The question here is at which shear strain between [001] and [010] the minimum direct gap of Y6ScInN8 (C2/m) reaches 0.730 eV, within 0.005 eV. We answer it with PBE calculations in VASP. The available settings are limited to 0, +1.8, +3.6 and +5.4 %.

At 0 %, the first calculation yields 0.761 eV.
The first run already used a setting at one end of the range, and its result came out too high. That leaves only the settings on one side, so the next run uses +1.8 %, which gives 0.732 eV.
That is within the tolerance, so the search ends here.